# Strain along [11-20] under uniaxial stress as a means to set the uniaxial stress of Si5SnC6 (P3m1)

For Si5SnC6 (P3m1), the uniaxial stress is to reach 11.326 GPa, within 1.000 GPa. The strain along [11-20] under uniaxial stress needed for this is found with LDA calculations in VASP 6.6.1. The calculations cover only the settings -3, -1.5, +1.5 and +3 %.

The search starts at −3 %. This gives −13.219 GPa. So far the value is too low. It is known that more stretching needs more tensile stress. The search therefore moves to +1.5 %, which gives 6.045 GPa. A straight line through the last two points crosses the target at about +2.7 %. The run at +3 %, the nearest setting, gives 11.479 GPa. This meets the target of 11.326 GPa within the tolerance. The search is complete.

The table below lists all runs in the order in which they were made.

<table>
<tr><th>strain (%)</th><th>uniaxial stress (GPa)</th></tr>
<tr><td>−3</td><td>−13.219</td></tr>
<tr><td>1.5</td><td>6.045</td></tr>
<tr><td>3</td><td>11.479</td></tr>
</table>